## The number of layers at which GaTe (P6_3/mmc) reaches a target minimum direct gap

To find the number of layers for which the minimum direct gap of GaTe (P6_3/mmc) is 1.1 eV (within 0.1 eV), I ran a series of PBE+D3(BJ) calculations in GPAW. Only 1, 2, 3 and 4 layers can be used as settings.

I started at 2 layers, which gives 1.4 eV.
The value is too high. Since one run alone does not indicate the direction, I tried 3 layers next and obtained 1.1 eV.
The value is within the tolerance, so the search was complete after two runs.